## A step-by-step screen of crystals that contain zinc for a wanted minimum direct gap

Here we search among 12 crystals that contain zinc for a crystal with a minimum direct gap of 4.63 eV, give or take 0.10 eV. Each candidate is calculated separately with revPBE in GPAW. For these calculations we started from crystal structures that had been relaxed with PBE.

Before calculating anything, we collect the known mean atomic mass of every candidate in a table.

| candidate | mean atomic mass (u) |
|---|---|
| Zn3CdSe2S2 (P3m1) | 66.3 |
| Y2ZnSe4 (spinel) | 79.9 |
| Mg3ZnO4 (I4/mmm) | 25.3 |
| Zn2CdO3 (P3m1) | 48.5 |
| Mg3Zn2CdTe6 (P3m1) | 90.1 |
| ZnCO3 (R-3c) | 25.1 |
| MgZnCd2S4 (I-4) | 55.3 |
| ZnS (zinc blende) | 48.7 |
| Mg3Zn2CdS6 (P3m1) | 42.4 |
| Mg3Zn3P4 (P-43m) | 39.3 |
| MgZn2O3 (P6_3mc) | 33.8 |
| Zn2SeS (P-4m2) | 60.4 |

Earlier results for crystals that contain zinc show that those with a higher mean atomic mass mostly have a smaller minimum direct gap, and we can use this to guide our choice. For Mg3ZnO4, the first candidate, the result is 3.49 eV. Since the result is too low, the next candidate should have a lower mean atomic mass. ZnCO3, at 25.1 u, gives 4.58 eV. Since this result falls within the tolerance, we have found the crystal that matches 4.63 eV, after two runs.